For HfTi2CN2 (Imm2), the strain along [100] under uniaxial stress is sought at which the mean nearest-neighbour distance equals 2.1403 Å to within 0.0006 Å. The runs are done with PBEsol in VASP 6.6.1. The available settings are limited to -1, -0.5, 0, +0.5 and +1 %.

Starting at 0 % gives a value of 2.1346 Å. So far the value was too low. The next setting, +0.5 %, lies on the side indicated by the fact that stretching a crystal usually moves its atoms apart. Its result was 2.1374 Å. A linear estimate from the last two results puts the target near +1.02 %. The closest setting is +1 %, which gives 2.1402 Å. The value is close enough to the target, so no further run is needed. The search took three runs.